The question is which strain along [0001] under uniaxial stress brings the transverse strain of Li3N (P6/mmm) to 0.021 %, with a tolerance of 0.004 %. It is answered with BLYP calculations in Quantum ESPRESSO 7.5. Only the following settings can be computed: -1, -0.5, +0.5 and +1 %.

A first run at +0.5 % yields -0.022 %. The last result is too low. Given that a crystal that is stretched in one direction usually shrinks across it, the search moves to -1 %. This setting yields 0.043 %. Fitting a straight line to the last two results puts the target near -0.49 %. The run is made at -0.5 %, the nearest available setting, giving 0.019 %. This is within the tolerance, and the search ends here.